### Screening crystals of space group P-43m by bulk modulus

We search 11 crystals of space group P-43m for one with a bulk modulus of 125.6 GPa, within 2.0 GPa, and calculate the bulk modulus with PBE in the unnamed plane-wave code for one candidate at a time.

The following table collects the mean nearest-neighbour distance of the candidates from earlier calculations.

| candidate | mean nearest-neighbour distance (Å) |
|---|---|
| ZnBe3Se4 | 2.29 |
| MgZn3O4 | 1.99 |
| In4PN3 | 2.26 |
| Ge5Sn3 | 2.60 |
| Mg3ZnSe4 | 2.54 |
| SiGe4Sn3 | 2.55 |
| Si3As4 | 2.42 |
| ZnHg3Se4 | 2.58 |
| Zn3Sb2P4 | 2.58 |
| Na3Li5Se4 | 2.72 |
| Y3ZnTlP4 | 2.64 |

The choice follows a trend from earlier results for crystals of space group P-43m: where the mean nearest-neighbour distance is larger, the bulk modulus is mostly lower.

1. First we calculate SiGe4Sn3 and obtain 50.5 GPa.
2. The result is too low, so we move to a crystal with a smaller mean nearest-neighbour distance: MgZn3O4, with 1.99 Å. It gives 125.1 GPa.

This crystal is the one the search looks for, so it ends here.